Which pressure gives LiNbO3 (R-3c) the wanted band gap

Here is how I found the pressure at which LiNbO3 (R-3c) has a band gap of 4.60 eV, to within 0.01 eV. All runs were done with HSE06@PBE in GPAW. I should add that the structures used here had already been relaxed with PBEsol. The settings open to us are 0, 3, 6 and 9 GPa, and no other values can be run.

The first setting was 0 GPa, with a result of 4.54 eV.

With the first run at the very end of the range and its value too low, there was just one direction left to go. 3 GPa came next and gave 4.59 eV. Since this lies within the tolerance, the search was complete after two runs.